### On the choice of pressure that gives GeTe (R3m) a desired lattice parameter c

The question here is at which pressure the lattice parameter c of GeTe (R3m) reaches 10.697 Å, within 0.050 Å, and calculations with SevenNet-l3i5 in SevenNet are used to answer it. It should be kept in mind that the available settings are restricted to 0, 1.5, 3 and 4.5 GPa, and no calculation can be performed between or beyond them.

The first run, at 0 GPa, gives 11.101 Å. It is known that pressure usually shortens the lattice parameters. With the current value too high, this fixes the side on which the search must continue, and the run with 3 GPa returned 10.410 Å.

Taking the last two results as lying on a straight line gives an estimate of about 1.8 GPa for the target. The closest setting available is 1.5 GPa, where the calculation gives 10.692 Å. The value is within the tolerance, so the search stops at this point.